I searched for the biaxial strain in the (010) plane at which the calculated minimum direct gap of Si3Ge3N8 (C2) equals 5.334 eV within 0.020 eV. All runs used PBE0@PBE in GPAW. All structures had first been relaxed using PBEsol. Only a fixed set of settings could be run, namely -2, -1, 0, +1 and +2 %.

A first run at -2 % resulted in 5.448 eV. Since the first result, taken at the outermost setting, was too high, only one direction was left to explore. The next run used -1 % and returned 5.411 eV. The last two runs, joined by a straight line, point to about +1.1 %. I therefore calculated at +1 % and obtained 5.211 eV. A straight line through the last two runs reaches the target at about -0.2 %. The nearest available setting is 0 %, and it gave 5.324 eV. This falls within the tolerance, and the search was complete.